The question is which of 10 crystals of space group I-4m2 that contain nitrogen has a mean nearest-neighbour distance of 2.379 Å, within 0.030 Å. The mean nearest-neighbour distance is calculated with GFN1-xTB in tblite, one candidate at a time.

Below is the mean atomic mass of each candidate, which is already known.

| candidate | mean atomic mass (u) |
|---|---|
| AlGa4As4N | 62 |
| In5As4N | 89 |
| B7P2N5 | 15 |
| B3PN2 | 15 |
| B7PN6 | 14 |
| B7As2N5 | 21 |
| B7AsN6 | 17 |
| B7Sb2N5 | 28 |
| Ti4CN | 36 |
| B3AsN2 | 23 |

In earlier results for crystals of space group I-4m2 that contain nitrogen, the mean nearest-neighbour distance was mostly larger where the mean atomic mass was higher. I took this as the guide for the search.

B7P2N5 comes first. The calculation gives 1.666 Å. That is too low, so the next candidate has a higher mean atomic mass: AlGa4As4N, at 62 u. It gives 2.360 Å. This crystal is the one being sought, so the search ends after two runs.